## Among crystals that contain gadolinium, one crystal with the wanted maximum atomic spin moment

The task is to find, among 14 crystals that contain gadolinium, one whose maximum atomic spin moment equals 7.034 μB to within 0.009 μB. Candidates are calculated one after another with PBE, using the unnamed code. Previous calculations have established the mean nearest-neighbour distance of all the candidates, which are summarised in the table below.

```
candidate,mean nearest-neighbour distance (Å)
GdTaO4 (P2/c),1.9951
GdCuAs2 (P4/nmm),2.6947
GdZnHgPt (F-43m),2.9865
GdYV2O8 (I-4m2),1.8238
GdLuIn2 (Heusler),3.2516
GdPdRuSi2 (I-4m2),2.5692
Gd2O3 (P-3m1),2.3242
GdYSb2 (R-3m),3.1148
GdScO3 (P3m1),2.1746
GdYAs2 (R-3m),2.9254
GdErV2O8 (I-4m2),1.8233
LaGd3Pt4Bi4 (P-43m),2.9449
GdScO3 (Pnma),2.1390
EuGdO2 (R3m),2.2971
```

Among crystals that contain gadolinium, previous calculations indicate that a larger mean nearest-neighbour distance usually goes with a larger maximum atomic spin moment. This trend informs which candidate to examine next.

1. Beginning with GdScO3 (Pnma), the maximum atomic spin moment is found to be 6.788 μB.
2. The result falls short of the target, and the search turns to a larger mean nearest-neighbour distance. The choice is GdLuIn2, at 3.2516 Å, which yields 7.034 μB.

With this value close to 7.034 μB, the search has found its crystal after two runs.